This search runs through 8 crystals of three elements to find an elastic constant C33 of 603.97 GPa, allowing 20.00 GPa. Calculations with SevenNet-l3i5 in SevenNet are done for one crystal at a time. The table lists the mean nearest-neighbour distance of each candidate, taken from earlier calculations.

```
candidate  structure  mean nearest-neighbour distance (Å)
FeW3B8          P3m1                               1.9080
Ni3PtSi8      P4/mmm                               2.3626
BaNbO3      P6_3/mmc                               2.2648
InBN2           P3m1                               1.7119
AlNi4Si        P-6m2                               2.3431
MgPtO2          R-3m                               1.9496
Co2Ni2Pt         R3m                               2.4770
Mg2Cu3Au        R-3m                               2.6592
```

The choice is guided by earlier results for crystals of three elements. In these, a larger mean nearest-neighbour distance mostly accompanies a lower elastic constant C33.

Starting with AlNi4Si, the result is 294.48 GPa. This is too low, so a crystal with a smaller mean nearest-neighbour distance is next: FeW3B8, with 1.9080 Å. It gives 605.42 GPa. The target was 603.97 GPa. This crystal meets it within the tolerance, so the search stops here.